# Crystals of space group I-4m2 screened for a target minimum direct gap

We search 12 crystals of space group I-4m2 for a minimum direct gap of 1.084 eV, within 0.100 eV. Each candidate needs its own calculation. These use PBEsol in VASP. The formation energy of each candidate was calculated earlier. The next table gives these values.

\begin{tabular}{lr}
\hline
candidate & formation energy (eV/atom) \\
\hline
Si3GeSn2 & 0.13 \\
Ga2InAsP2 & -0.29 \\
NbAlO4 & -2.87 \\
Al2InP3 & -0.44 \\
MgScSe2I & -1.23 \\
RbMg2AsSe & -0.70 \\
MgScTe2I & -0.88 \\
YAlIn2N4 & -0.59 \\
GaB2P3 & -0.24 \\
LaTaGe2O8 & -2.39 \\
Ti2SiGeO8 & -2.61 \\
TaSbO4 & -2.16 \\
\hline
\end{tabular}

The choice is guided by earlier results for crystals of space group I-4m2. In those, the formation energy and the minimum direct gap mostly move in opposite directions. A higher formation energy therefore points to a smaller minimum direct gap.

First comes LaTaGe2O8. The calculated minimum direct gap is 3.069 eV. This is too high. So we pick a crystal with a higher formation energy: GaB2P3, with −0.24 eV/atom. It gives 0.379 eV. A straight line through the last two results puts the target at a formation energy of about −0.80 eV/atom. Of the remaining candidates, MgScTe2I comes nearest, with −0.88 eV/atom. It gives 0.816 eV. The last two results give a linear estimate. The target should lie at a formation energy of about −1.27 eV/atom. Among those left, MgScSe2I is closest at −1.23 eV/atom. It yields 1.765 eV. The search ends here without a match. Based on the results so far and the rule that guided the search, the wanted crystal should have a formation energy between −1.23 eV/atom and −0.88 eV/atom. None of the untried candidates has a formation energy in that range. The closest result was that of MgScTe2I, with 0.816 eV. The search took four runs in total.